### Search over biaxial strain in the (100) plane for a set density of Ta3NbN4O4 (Cm)

The task is to find the biaxial strain in the (100) plane for which the density of Ta3NbN4O4 (Cm) equals 7.70 g/cm³, allowing 0.01 g/cm³. Runs are done with SevenNet-l3i5 in SevenNet. Calculations are limited to the settings -3, -2, -1 and 0 %.

The first calculation, at 0 %, comes out at 7.56 g/cm³. -2 % next, because the value is too low and stretching a crystal usually lowers its density. Result: 7.70 g/cm³. That meets the target of 7.70 g/cm³ within tolerance. No further runs needed.